For TaW3S8 (Pmm2), I determine with r2SCAN+D3(BJ) calculations in VASP the pressure at which the lattice parameter b comes to 11.4694 Å within 0.0400 Å. The settings available to me were 0, 2, 4 and 8 GPa, and I have no results in between.

I begin at 0 GPa, where I find 12.2645 Å. At this point my result was too high. It is known that pressure usually shortens the lattice parameters, so the next setting I chose was 2 GPa, and it yielded 11.9667 Å. A linear estimate from the last two points gives about 5.3 GPa. I therefore run at 4 GPa, the nearest available setting, and get 11.7676 Å. The last two runs, joined by a straight line, put the target at roughly 7.0 GPa. At 8 GPa, the nearest available setting, I find 11.4962 Å. This is close enough to 11.4694 Å to meet the tolerance, and I stopped there.